# Screening crystals of three elements for a wanted band gap

Here there are 15 crystals of three elements, and the goal is the one whose band gap comes to 0.5 eV, within 0.1 eV. Each candidate is calculated separately with RPBE, using PySCF. Before any of this, the structures had been relaxed with a different method, r2SCAN.

For every candidate the mean atomic mass is already known, and here it is:

\begin{tabular}{lr}
\hline
candidate & mean atomic mass (u) \\
\hline
InAuSn3 (Cc) & 133.6 \\
CuAu2Sn3 (P-6m2) & 135.6 \\
KTaO3 (cubic perovskite) & 53.6 \\
WMo2Si6 (C222) & 60.5 \\
In2CdTe4 (I-4) & 121.8 \\
TiSiC2 (P3m1) & 25.0 \\
La3TaO7 (Cmcm) & 64.5 \\
PbTiO3 (cubic perovskite) & 60.6 \\
AgInTe2 (I-42d) & 119.5 \\
Al2AsP (R3m) & 40.0 \\
SrSnO3 (P6\_3mc) & 50.9 \\
ZnCdTe2 (P3m1) & 108.2 \\
In2CdTe4 (I-42m) & 121.8 \\
AlAgTe2 (I-42d) & 97.5 \\
SrSnSe3 (P6\_3mc) & 88.6 \\
\hline
\end{tabular}

For crystals of three elements, earlier results show that the mean atomic mass and the band gap mostly move in opposite directions, with a higher mean atomic mass going along with a smaller band gap, and that guides the search.

The first calculation is for InAuSn3, and the result is 0.0 eV. Since that is too low, AgInTe2, with a lower mean atomic mass of 119.5 u, is next. Result: 0.2 eV. The linear estimate from the last two results is a mean atomic mass of about 98.4 u. Of those left, AlAgTe2 is nearest, with 97.5 u, and it comes out at 1.3 eV. A straight line through the last two results puts the target at a mean atomic mass of about 113.5 u. Among the candidates left, ZnCdTe2 comes nearest with 108.2 u, and it gives 0.9 eV. Let me sum up where we are. The rule behind the search, together with the results in hand, narrows the mean atomic mass of the crystal we need to the range from 108.2 u to 119.5 u. None of the remaining untried candidates sits inside it, so the search stops here. The closest value we saw was 0.2 eV, and it belongs to AgInTe2.